This search looks for a substitution energy of 5.9 eV, within 0.2 eV, among 9 point defects in crystals that contain gallium, calculating one candidate at a time with PET-OMat-S in UPET.

From earlier calculations, the candidates have the following changes in volume per atom:

| candidate | crystal structure | defect | change in volume (%) |
|---|---|---|---|
| Ga5InAs5P | P3m1 | S-doped, cell of 36 atoms | -0.02 |
| Al2Ga5As6P | R3m | Sn-doped, cell of 42 atoms | 1.47 |
| MnGaNi | P6_3/mmc | Cr-doped, cell of 36 atoms | -0.10 |
| GaAlAs2 | Cm | Sn-doped, cell of 24 atoms | 2.50 |
| Al2GaInP4 | P-42m | Pb-doped, cell of 32 atoms | 0.69 |
| AlGaB2N4 | Cm | In-doped, cell of 32 atoms | 2.66 |
| Al2GaInO6 | Cm | Cd-doped, cell of 30 atoms | 5.29 |
| InGaZnO4 | R3m | Ir-doped, cell of 28 atoms | 1.79 |
| GaHg2PtPb2 | R-3m | Ir-doped, cell of 24 atoms | -0.56 |

The choice draws on earlier results for point defects in crystals that contain gallium: there, a larger change in volume per atom usually comes with a higher substitution energy. The search starts with Sn-doped Al2Ga5As6P, which gives 1.2 eV. Too low, so the search moves to a larger change in volume per atom and takes Cd-doped Al2GaInO6 (5.29 %), which yields 5.9 eV. This crystal is the one sought, and the search ends.